Using r2SCAN in VASP, the elastic constant C44 is calculated candidate by candidate until one of the 10 crystals with the cubic Laves structure comes within 2 GPa of 84 GPa. Earlier calculations give the mean nearest-neighbour distance for every candidate, as listed here.

```json
[
  {"candidate": "ZrW2", "mean nearest-neighbour distance (Å)": 2.855},
  {"candidate": "LaAl2", "mean nearest-neighbour distance (Å)": 3.038},
  {"candidate": "MgW2", "mean nearest-neighbour distance (Å)": 2.829},
  {"candidate": "ThPt2", "mean nearest-neighbour distance (Å)": 2.917},
  {"candidate": "YAl2", "mean nearest-neighbour distance (Å)": 2.935},
  {"candidate": "BaAl2", "mean nearest-neighbour distance (Å)": 3.178},
  {"candidate": "YPt2", "mean nearest-neighbour distance (Å)": 2.861},
  {"candidate": "ScAl2", "mean nearest-neighbour distance (Å)": 2.825},
  {"candidate": "V2W", "mean nearest-neighbour distance (Å)": 2.605},
  {"candidate": "NbW2", "mean nearest-neighbour distance (Å)": 2.798}
]
```

Guided by earlier results for crystals with the cubic Laves structure, the search assumes that a larger mean nearest-neighbour distance mostly means a lower elastic constant C44. A first calculation for ZrW2 yields an elastic constant C44 of 103 GPa. With the result too high, ThPt2 follows, having a larger mean nearest-neighbour distance of 2.917 Å. It gives 84 GPa. For ThPt2, the result of 84 GPa meets the target. In total, two runs were needed.